The target for Ir (fcc) is a density of 23.82 g/cm³, within 0.05 g/cm³. The setting to find is the pressure, and PBEsol calculations in GPAW 26.7.0 are used for it. The available settings are 0, 5, 10 and 20 GPa, and no others.

At 0 GPa, the result is 22.74 g/cm³. We are too low at the moment. Since pressure raises the density, 10 GPa is the sensible next step. It comes out at 23.30 g/cm³.

A linear estimate from the last two points puts the target near 19.3 GPa. We run the closest available setting, 20 GPa, and get 23.81 g/cm³. Good enough. The search is finished.